The task is to find, among 9 crystals of four elements, a crystal with an effective electron mass of 1.14 mₑ within 0.03 mₑ. We use PBEsol in VASP and treat the candidates one by one.

The starting point is the band gap of each candidate, which earlier calculations supply as follows.

```
candidate    structure  band gap (eV)
La2ScInO6       P4/mmm          1.841
K2Mg2SbAs         Imma          1.226
ScAgSeS             Cc          1.549
CaZr3Pb2O9        Amm2          3.084
Al2In3As4P          Cm          0.550
LuAl2InO6           R3          2.859
Ba4Zr3HfO12      Im-3m          3.186
MgAgBO3       P6_3/mmc          0.557
Mg4ZrHfO8         C2/m          4.039
```

For crystals of four elements, previous results indicate that band gap and effective electron mass mostly rise together, so that a larger band gap points to a larger effective electron mass. This serves as a guide in the search.

The first candidate is K2Mg2SbAs, and its effective electron mass comes out as 0.14 mₑ. This result is too low, so we turn to a crystal with a larger band gap: Mg4ZrHfO8, whose band gap is 4.039 eV. It gives 1.15 mₑ. The crystal therefore satisfies the condition, and the search stops here.